Adjusting the pressure to set the minimum optical phonon frequency of YIr2Si2 (I4/mmm)

At which pressure does the minimum optical phonon frequency of YIr2Si2 (I4/mmm) reach 114.4 cm⁻¹, within 0.5 cm⁻¹? We answer this with a series of LDA calculations in VASP. Runs were possible at 0, 3, 6 and 9 GPa and at no other settings, which limits the question to these points.

We begin at 0 GPa, which yields 111.1 cm⁻¹. With the first run at a limit of the range and its value too low, the search could move in one direction only. It turned next to 3 GPa, and the result was 114.2 cm⁻¹. That is close enough to the target of 114.4 cm⁻¹, and the search is complete after two runs.